Searching among crystals that contain indium for a crystal with a chosen effective electron mass

Target for this search: an effective electron mass of 0.33 mₑ, within 0.01 mₑ, among 17 crystals that contain indium. Candidates are calculated in turn with LDA in CP2K 2026.2.

Listed here is band gap for the candidates, as found in earlier calculations.

| candidate | structure | band gap (eV) |
|---|---|---|
| Ga4InN5 | Imm2 | 1.08 |
| Y2GaInN4 | Pm | 0.68 |
| Sc2AlInN4 | P-4m2 | 1.82 |
| In6AsP5 | C222 | 0.35 |
| AlIn6P7 | I-4m2 | 0.80 |
| ScInSiSnO7 | P1 | 2.99 |
| ScAlIn2O6 | Cm | 2.23 |
| ScInN2 | R3m | 1.39 |
| YScIn2N4 | P1 | 0.94 |
| InBN2 | I-42d | 2.01 |
| AlInBN3 | P3m1 | 1.17 |
| In2PBr | R3m | 1.09 |
| YScIn2N4 | P-1 | 1.07 |
| ScIn3Cu4O8 | C2/m | 0.69 |
| KInSe2 | I4/mcm | 1.62 |
| Y2ScInN4 | C2/m | 0.83 |
| AlGaIn2AsP3 | Amm2 | 0.68 |

The choice of candidates draws on earlier results for crystals that contain indium, in which those with a larger band gap mostly show a larger effective electron mass. For the first candidate, ScInN2, the effective electron mass comes out at 0.21 mₑ. The value lies below the target. A candidate with a larger band gap is needed. InBN2, at 2.01 eV, gives 0.37 mₑ. Next, Sc2AlInN4 is chosen, since its band gap of 1.82 eV lies nearest to the 1.85 eV given by a straight line through the last two results. It gives 0.33 mₑ. The search is complete after three runs, since this crystal meets the target.